For TaSO (Cmmm), the task is to locate the pressure that gives a lattice parameter c of 3.1892 Å, with a tolerance of 0.0020 Å. The runs are done with PBE in VASP 6.6.1. We cannot choose the setting freely, because runs are possible only at 0, 2, 4, 6 and 8 GPa.

At 0 GPa, the starting point, the result is 3.2099 Å. Our current result is too high. We know from physics that pressure usually shortens the lattice parameters. This points to 2 GPa as the next setting, and the calculation gives 3.2000 Å.

The linear estimate from the last two runs is about 4.2 GPa. The nearest available setting is 4 GPa, and there the value is 3.1905 Å. This is within the tolerance of the target, so the search ends here.